At what biaxial strain in the (001) plane is the band gap of Ge4TeSeS2 (Pm) equal to 1.267 eV, within 0.006 eV? We answer with GLLB-SC runs in GPAW. The structures had been relaxed beforehand with a different method, rev-vdW-DF2. The available settings are limited to 0, +1, +2 and +3 %.

At 0 %, the first run gives 1.145 eV. Too low already at the end setting: this leaves only the settings on one side. Trying +2 % next gives 1.248 eV. Not far enough yet. The next run, further along at +3 %, gives 1.270 eV. This lies within the tolerance, so the search ends after three runs.